**Finding the biaxial strain in its plane at which Bi2Te3 (single layer) reaches a wanted band gap**

Using FLEUR with LDA, we search for the biaxial strain in its plane at which the band gap of Bi2Te3 (single layer) equals 0.70 eV, allowing 0.02 eV. Structural relaxation was done separately, with PBE. Runs can be performed at -1, 0, +1 and +2 %, but not at any intermediate setting.

We start at 0 %, which gives 0.84 eV. The value is above the target. A second run at +1 % is needed to find the direction, and gives 0.75 eV. By a linear estimate the target lies near +1.6 %. The nearest setting we can use is +2 %, which gives 0.67 eV. The target of 0.70 eV lies between the results for +1 % and +2 %, which are neighbouring settings, but neither is within the tolerance. The closest is +2 %, with 0.67 eV. A straight line between the two results reaches the target at about +1.6 %.